For SiO2 (rutile), the ionisation energy depends on the thickness of a film with (100) faces. The aim is to find the setting that gives 8.428 eV within a tolerance of 0.020 eV, and PBE calculations in GPAW with local orbitals are used for this. Calculations can be carried out at the following settings only: 4.2, 8.5, 12.7 and 16.9 Å.

At 4.2 Å, the calculation yields 8.676 eV.

The value from the first run, made at a limiting setting, is too high. The search is thus confined to one side, and 8.5 Å is tried next, giving 8.435 eV. The result agrees with the target within the tolerance, so the search is stopped after two runs.